**Finding the pressure at which Zr2SN2 (P-3m1) reaches a target mean nearest-neighbour distance**

We look for the pressure at which Zr2SN2 (P-3m1) has a mean nearest-neighbour distance of 2.256 Å. A difference of 0.001 Å is allowed. The runs use PBEsol in Quantum ESPRESSO 7.5. The choice is limited to 0, 2, 4 and 8 GPa. A run at a setting in between is not possible.

We start at 4 GPa. The result is 2.240 Å. From physics we know that pressure usually brings the atoms closer together. The current value is too low, so we move to 0 GPa. The result is 2.256 Å. That is within the tolerance, so the search stops here.